Here we're looking for the pressure that gives NbMo (Cmmm) a maximum zone-centre phonon frequency without LO shift of 251.2 cm⁻¹, within 2.0 cm⁻¹. The calculations are done with PBE in GPAW 26.7.0. Keep in mind that the choices are 0, 4, 8 and 16 GPa. We can't do a run at any other setting.

The first run, at 0 GPa, gives 240.0 cm⁻¹.

Here the first run already used the outermost setting and landed too low. With only one side left to try, we take 4 GPa, and the result is 250.3 cm⁻¹.

That lands inside the tolerance around the target of 251.2 cm⁻¹, so we stop.